We searched 10 crystals that contain arsenic for a minimum direct gap of 0.672 eV (within 0.040 eV). The minimum direct gap of each candidate was computed in turn with LDA in CP2K. Structural relaxation was carried out separately, with PBE, ahead of these calculations.

The mean atomic mass of each candidate is already available, as the following table shows.

| candidate | structure | mean atomic mass (u) |
|---|---|---|
| Al3InAs4 | R3m | 61.9 |
| YGaAs2 | P3m1 | 77.1 |
| Al3Ga2As3P2 | Cm | 50.7 |
| Al2Ga3InAs6 | C2 | 69.0 |
| KAs4ClO6 | P6/mmm | 39.2 |
| Fe2SbAsS2 | Pc | 62.1 |
| AlGa2As3 | P3m1 | 65.2 |
| Al4GaAs5 | R3m | 55.2 |
| AlIn2AsP2 | P3m1 | 65.6 |
| Mg2CdAsP | P3m1 | 53.4 |

In earlier results for crystals that contain arsenic, candidates with a higher mean atomic mass mostly had a smaller minimum direct gap, so we let the mean atomic mass steer the search. The search starts with Al3Ga2As3P2, which gives 1.351 eV. Since the value is too high, the next candidate should have a higher mean atomic mass. We chose Fe2SbAsS2, with 62.1 u, and found 0.727 eV. To bring the result down, we pick a crystal with a higher mean atomic mass, namely AlGa2As3 (65.2 u), and obtain 0.289 eV. At this point the search ends without a match. Going by the results so far and the rule that guided the search, the crystal we are looking for should have a mean atomic mass between 62.1 u and 65.2 u, yet none of the untried candidates falls in that range. The closest we came was Fe2SbAsS2, with 0.727 eV.